We want to find, among 12 films with (100) faces that contain sulfur, one with an electron affinity of 2.52 eV give or take 0.10 eV. Each candidate is calculated in turn using GPAW 26.7.0 with PBE0@PBE. Before these calculations, the crystal structures had been relaxed with PBEsol.

The table below lists the band gap of each candidate, taken from earlier calculations.

| candidate | crystal structure | film | band gap (eV) |
|---|---|---|---|
| Cs2S3(100) | Cmc2_1 | 7.6 Å | 3.561 |
| KLiZnS2(100) | I-4m2 | 3.9 Å | 4.417 |
| Li3PS4(100) | I-42m | 11.1 Å | 4.176 |
| MgZn4S5(100) | I-4 | 8.6 Å | 3.550 |
| ZnCd2S3(100) | C2 | 18.0 Å | 3.324 |
| Y3P3S2O10(100) | – | 10 Å, S at the surface | 4.804 |
| K2S3(100) | Cmc2_1 | 10.7 Å | 3.244 |
| CsCSN(100) | Pnma | 7.9 Å | 5.804 |
| ZnCd2SeS2(100) | I-4m2 | 4.1 Å | 3.643 |
| Zr3S2O4(100) | – | 8 Å, S at the surface | 3.229 |
| In2TeS(100) | Pmn2_1 | 8.4 Å | 2.084 |
| Zn3SeS2(100) | Imm2 | 3.9 Å | 4.596 |

The search draws on a trend seen in earlier results for films with (100) faces that contain sulfur: a larger band gap mostly comes with a smaller electron affinity.

Our first calculation is for ZnCd2S3(100), with a result of 3.78 eV. Above target. Going to a larger band gap, we calculate Zn3SeS2(100) (4.596 eV) and get 2.57 eV. The result lies within the tolerance, which makes this crystal the answer.